**Screening point defects in crystals that contain germanium for a target maximum gap near the Fermi level**

Among 9 point defects in crystals that contain germanium, one with a maximum gap near the Fermi level of 2.31 eV, within 0.04 eV, is sought. The maximum gap near the Fermi level is obtained with optB88-vdW in CP2K, one candidate per run. Earlier calculations give the change in volume per atom for every candidate, as shown in the following table.

| candidate | crystal structure | defect | change in volume (%) |
|---|---|---|---|
| GeSb2Se4 | R3m | Sn-doped, cell of 28 atoms | -0.46 |
| GeSnO4 | Cmmm | Si-doped, cell of 24 atoms | -2.34 |
| HfTiGe2O8 | Pmm2 | 6.25% Cl | 3.15 |
| Si5Ge | C2/m | As-doped, cell of 24 atoms | -0.13 |
| SiGe2 | C2/m | B-doped, cell of 24 atoms | -4.13 |
| ScGe2SbTe5 | P3m1 | 5% Bi | 0.66 |
| Si7Ge3 | Imm2 | 16.7% As | -0.28 |
| Mg2GeSnO6 | R3 | In-doped, cell of 40 atoms | 3.20 |
| Si2Ge | Pm | Sb-doped, cell of 24 atoms | 2.73 |

For point defects in crystals that contain germanium, earlier results link a larger change in volume per atom with a larger maximum gap near the Fermi level in most cases. Candidates are picked on that basis.

The first calculation, for Si7Ge3 with 16.7% As, yields a maximum gap near the Fermi level of 0.54 eV.

The result is too low, so the next candidate has a larger change in volume per atom: In-doped Mg2GeSnO6, at 3.20 %. It gives 2.28 eV.

With this result the target of 2.31 eV is met, and the search stops after two runs.